Selecting among crystals of four elements a crystal with a chosen transverse speed of sound

In this example we ask which of 12 crystals of four elements has a transverse speed of sound of 2.610 km/s, within 0.100 km/s. The transverse speed of sound is calculated for one candidate at a time, using PET-OMAD-S in UPET 0.3.1. For each candidate, the mean nearest-neighbour distance is known from earlier calculations and is shown below.

```
candidate,structure,mean nearest-neighbour distance (Å)
GaIn2Sb2P,I-4m2,2.617
Na2ZrWS4,P-6m2,2.567
ZrZnCu2Se4,I-4,2.420
HgSn2Pb3Te6,C2/m,3.119
SrMgCuSb2,P3m1,2.837
ZnCd2HgS4,P-4m2,2.456
BaSrCa2Sn2,Pmn2_1,3.294
Mg3ZnTeSe3,Imma,2.711
Y2Sc2InN5,I4/mmm,2.253
AlGa3Ag4S8,C2,2.334
HfTi2VSi8,Pm,2.490
ZnCdHg10Te12,P1,2.724
```

It helps to know a trend seen in earlier results for crystals of four elements: a larger mean nearest-neighbour distance usually comes with a lower transverse speed of sound. We rely on this trend when picking candidates.

We begin with BaSrCa2Sn2. Its transverse speed of sound comes out as 2.032 km/s. We are below the target, so we look for a smaller mean nearest-neighbour distance. The choice falls on HgSn2Pb3Te6, with 3.119 Å, which gives 1.509 km/s. Against our expectation, HgSn2Pb3Te6 takes us further from the target. Evidently the mean nearest-neighbour distance does not determine the result on its own. Since the value is too low, the next candidate should have a smaller mean nearest-neighbour distance. We take SrMgCuSb2 (2.837 Å) and find 1.629 km/s. Since the value is too low, the next candidate should have a smaller mean nearest-neighbour distance. We take Na2ZrWS4 (2.567 Å) and find 2.644 km/s. This is the crystal we were looking for, and the search ends here after four runs.